Find the strain along [010] under uniaxial stress at which TaSbO5 (Pm) has a band gap of 2.354 eV, within 0.020 eV. The runs use HSE06@PBE in GPAW. All crystal structures had first been relaxed with PBE. We may compute the crystal at 0, +1.2, +2.4 and +3.6 % and at no other setting.

The first run, at +1.2 %, gives 2.520 eV. The value is above the target, but one point gives no direction. A second run at +3.6 % gives 2.202 eV. A linear estimate gives about +2.5 %. The nearest setting that can be run is +2.4 %. It gives 2.353 eV. Close enough to 2.354 eV, within the tolerance. Done.